Which biaxial strain in the (001) plane gives Hf3TiO8 (Immm) a density of 8.314 g/cm³, within 0.010 g/cm³? Runs with PET-OMAD-S in UPET settle the question. Calculations are available only at the following settings: 0, +0.75, +1.5 and +2.25 %.

The search begins at +0.75 %, with a result of 8.207 g/cm³. It is known that stretching a crystal usually lowers its density. As the value is too low, the search moves to 0 % and obtains 8.309 g/cm³. With this value inside the tolerance, the search is complete after two runs.